**Identifying a crystal with the required minimum optical phonon frequency among crystals of space group P3m1 that contain tellurium**

This section describes a search among 13 crystals of space group P3m1 that contain tellurium for one whose minimum optical phonon frequency equals 55 cm⁻¹, within 1 cm⁻¹. Each candidate is calculated individually with r2SCAN in the unnamed code. Values of the volume per atom from earlier calculations are available for each candidate and are shown in the table below.

```
candidate,volume per atom (Å³)
Hg2TeSe,32.55
MgHgTe2,34.67
ZnCdTeSe,28.73
Zn3CdTe3Se,28.67
MgZnTe2,31.17
CdPbTeSe,37.74
BeCdTeSe,25.67
ZnCd2Te3,32.97
Mg2Cd2TeSe3,29.28
HgZnTe2,31.92
BeCd5Te4Se2,30.96
AlAgTe2,27.01
MgCdTe2,34.54
```

The selection of candidates is guided by earlier results for crystals of space group P3m1 that contain tellurium, in which a larger volume per atom mostly goes with a lower minimum optical phonon frequency.

For MgHgTe2, the first crystal considered, the calculation gives 28 cm⁻¹. This is too low, so a crystal with a smaller volume per atom is chosen next: AlAgTe2, with a volume per atom of 27.01 Å³. It gives 55 cm⁻¹. This crystal meets the criterion, and no further candidates need to be examined.